## Value of biaxial strain in the (0001) plane giving a required mean nearest-neighbour distance for NbSeS (R3m)

The mean nearest-neighbour distance of NbSeS (R3m) is to reach 2.4918 Å, within 0.0010 Å, by choice of the biaxial strain in the (0001) plane. Runs use PBE+D3(BJ) in GPAW. The available settings are limited to -1.6, -0.8, 0, +0.8 and +1.6 %.

The search starts at 0 %, with a result of 2.5038 Å.

The value so far is too high. Since stretching a crystal usually moves its atoms apart, the next run uses -1.6 %, which gives 2.4923 Å. The result is within the tolerance, and the search stops.